Using mBJ in VASP, calculate the minimum direct gap of 10 crystals that contain tellurium one by one until one comes to 1.11 eV within 0.05 eV. All crystal structures had first been relaxed with PBEsol.

Known mean atomic mass for all candidates:

```
candidate	structure	mean atomic mass (u)
Mg3ZnCd4Te8	I-4m2	100.55
Cs2HgSnTe4	I-42m	136.94
PbTe	rock salt	167.40
Cd4Te3Se	P-43m	113.93
Cd4TeS3	Cm	84.18
Zn5TeSe3S	Imm2	72.35
ZnCu2SiTe4	I-4	91.37
MgZnTe2	P-4m2	86.22
AlCuTe2	I-42d	86.43
SnTeO4	Cmmm	51.72
```

In earlier results for crystals that contain tellurium, a smaller minimum direct gap was mostly found together with a higher mean atomic mass. This steers the choice.

1. First candidate: Cd4Te3Se, minimum direct gap 1.71 eV.
2. Since the last result is too high, tried Cs2HgSnTe4 (a higher mean atomic mass, 136.94 u) and got 1.46 eV.
3. Going to a higher mean atomic mass because the value is too high: PbTe, mean atomic mass 167.40 u, result 1.09 eV.

This crystal meets the target of 1.11 eV. Search ended after three runs.